# Choosing the share of Sc replaced by In that gives Sc3AlN4 (Pmmm) a target volume per atom

In this exercise we ask at which share of Sc replaced by In the volume per atom of Sc3AlN4 (Pmmm) reaches 11.057 Å³, within 0.070 Å³. We answer it with PBE calculations in VASP 6.6.1. The available settings are limited to 0, 33.3, 66.7 and 100 %.

We start at 0 %. The result is 10.850 Å³. We began at one end of the range and got a value below the target. The search can only continue in one direction now. Trying 33.3 % gives 11.219 Å³. Settings 0 % and 33.3 % sit next to each other and bracket the target of 11.057 Å³, but both results fall outside the tolerance. So there is no setting to report, only the closest one, 33.3 %, which gives 11.219 Å³. Interpolating linearly between the two gives an estimate of about 19 %.